## How the strain along [010] under uniaxial stress controls the uniaxial stress of CdAg2SiSe2S2 (C2)

Calculations with PBEsol in VASP 6.6.1 are used to find a strain along [010] under uniaxial stress for CdAg2SiSe2S2 (C2). At that setting, the uniaxial stress should equal -0.5 GPa within 0.1 GPa. The choice of setting is limited. A run can be made at -1.6, -0.8, +0.8 and +1.6 % only.

The first setting is +1.6 %. It gives 0.5 GPa.

So far the result is too high. It is known that more stretching needs more tensile stress. The search therefore moves to -0.8 %. The value there is -0.2 GPa.

On a linear estimate, the target lies at about -1.83 %. The nearest setting we can use is -1.6 %. There the value is -0.5 GPa.

That value falls within the tolerance, and the search stops here.